For TiSn3S8 (R-3m), the strain along [1-100] under uniaxial stress is adjusted until the calculated volume per atom lies within 0.02 Å³ of 22.11 Å³. All runs use PBEsol in Quantum ESPRESSO. The set of permitted settings is restricted to -1, 0, +1 and +2 %.

At +2 % the calculation yields 22.46 Å³. The current result is too high, and stretching a crystal usually gives it more volume. The search therefore moves to +1 %. Result: 22.34 Å³. A straight line through the two most recent runs puts the target at roughly -0.9 %. The next run uses -1 %, the closest possible setting, and yields 22.10 Å³. The tolerance is met, and no further runs are needed. The search took three runs.